Screening of crystals with the Heusler structure for a chosen maximum atomic spin moment

One at a time, 9 crystals with the Heusler structure are calculated with PBEsol in ABINIT 10.8.3 until one gives a maximum atomic spin moment of 0.65 μB within 0.10 μB.

From earlier calculations, the density of states near the Fermi level of every candidate is already known and is given in the following table.

```
candidate  DOS within 0.2 eV of the Fermi level (states/eV per atom)
HfVFe2                                                          0.95
ZnCo2Ge                                                         0.65
AlCo2Ru                                                         0.75
Co2MoGe                                                         1.72
MnCo2Si                                                         0.30
MnAg2Sn                                                         0.33
VBeFe2                                                          0.82
MnRh2Sn                                                         0.50
MnNi2Sn                                                         0.65
```

For crystals with the Heusler structure, earlier results show that a higher density of states near the Fermi level mostly goes with a smaller maximum atomic spin moment. This trend guides the choice of the next candidate. Starting with MnAg2Sn yields 3.75 μB. Next is HfVFe2, whose density of states near the Fermi level of 0.95 states/eV per atom is higher. Its result is 0.70 μB. After two runs, HfVFe2 is found to give 0.70 μB, which meets the target.